The search covers 16 crystals of four elements for a mean nearest-neighbour distance of 2.75 Å ± 0.03 Å. Each candidate is calculated separately with SevenNet-0+D3(BJ) in SevenNet 0.13.0. Mean atomic mass is already known for each candidate:

\begin{tabular}{lr}
\hline
candidate & mean atomic mass (u) \\
\hline
Sr2TiSnO6 (Fm-3m) & 43.8 \\
SrZrAl2O6 (R32) & 32.9 \\
HfSiSn2O8 (C2/m) & 47.7 \\
In2BrClO2 (Pmm2) & 62.8 \\
Sr2TiSnO6 (I4/m) & 43.8 \\
RbKMnF4 (I4mm) & 36.5 \\
MgZn2Cd3O6 (C2) & 49.0 \\
ZrHf2SnO8 (I-42m) & 57.9 \\
AlGa4As4P (R3m) & 63.7 \\
Ti2Si3SnO12 (P1) & 27.3 \\
Hf4SN4O (Cm) & 81.8 \\
La2TaAlO7 (Cmmm) & 54.3 \\
Bi2S2ICl (Pmn2\_1) & 107.4 \\
AlGaIn2Sb4 (R3m) & 101.7 \\
ZrSnPb2O6 (Cm) & 72.0 \\
Cs2CdS2O6 (R-3m) & 48.9 \\
\hline
\end{tabular}

Earlier results for crystals of four elements show that those with a higher mean atomic mass mostly have a larger mean nearest-neighbour distance. This guides the choice of the next candidate.

The first candidate is SrZrAl2O6, with a mean nearest-neighbour distance of 1.96 Å.

To raise the value, AlGaIn2Sb4 (mean atomic mass 101.7 u, so higher) is tried: 2.72 Å.

This is close enough to 2.75 Å. The crystal sought has been found after two runs.